# A search among crystals that contain nitrogen for a given band gap

Among 9 crystals that contain nitrogen, a crystal with a band gap of 4.21 eV, within 0.10 eV, is sought. Each candidate is calculated in turn with rev-vdW-DF2 using CP2K 2026.2.

Earlier calculations give the following values of mean nearest-neighbour distance for the candidates.

| candidate | mean nearest-neighbour distance (Å) |
|---|---|
| NbN (NiAs type) | 2.2432 |
| Zr2Nb2CN3 (R-3m) | 2.2407 |
| LiCSN (R3m) | 1.4849 |
| ZrHf3N2 (Amm2) | 2.2289 |
| HfSiGe4N8 (C2/m) | 1.9408 |
| AlGa2N3 (P-3m1) | 2.0913 |
| AlBN2 (R3m) | 1.6511 |
| YAl2In3N6 (Cm) | 2.0064 |
| GaInN2 (R3m) | 2.0359 |

Earlier results for crystals that contain nitrogen show that a larger mean nearest-neighbour distance mostly comes with a smaller band gap. This trend guides the choice of candidates. First, GaInN2 is calculated. Its band gap is 0.00 eV. This is below the target, so the next candidate has a smaller mean nearest-neighbour distance: AlBN2, with a mean nearest-neighbour distance of 1.6511 Å. It gives 3.26 eV. A linear estimate based on the last two results points to a mean nearest-neighbour distance of about 1.5390 Å, and LiCSN, the nearest remaining candidate at 1.4849 Å, yields 4.21 eV. This lies inside the tolerance, which identifies this crystal as the one sought.